The task is to find the share of Hf replaced by Zr at which the lattice parameter b of HfSiC2 (Cm) reaches 3.2857 Å, within 0.0006 Å, using PBEsol calculations in the unnamed plane-wave code. Runs are possible at 0, 25, 50, 75 and 100 % only, so the answer has to be one of these settings.

At 25 %, the first run yields 3.2902 Å.
Since the value is above the target and a single run gives no direction, a second run follows at 75 %, giving 3.2947 Å.
Moving the wrong way, the value drifted from the target, so the search turns to 0 %, which gives 3.2856 Å.
With this value inside the tolerance, the search stops after three runs.
Exactly 3.2857 Å would, by interpolation between the runs, correspond to about 0.5 %.